# Biaxial strain in the (0001) plane as a handle on the strain normal to the plane of GeSnSeS (R3m)

The question is at which biaxial strain in the (0001) plane the strain normal to the plane of GeSnSeS (R3m) reaches 1.693 %, within 0.300 %. I answered it with LDA calculations in CP2K 2026.2. For reference, the setup only allows runs at -2, -1, +1 and +2 %.

The first setting tried is +2 %, which gives −2.293 %.

The value so far is too low. Since a crystal that is stretched in a plane usually gets thinner across it, the next setting to try is −1 %, which gave 1.220 %.

Right direction, not enough distance. Going further to −2 % gives 2.504 %.

The target of 1.693 % falls between the results for −2 % and −1 %, two neighbouring settings, yet neither one is close enough. −1 % comes nearest at 1.220 %. Interpolating linearly between them puts the target at roughly −1.4 %.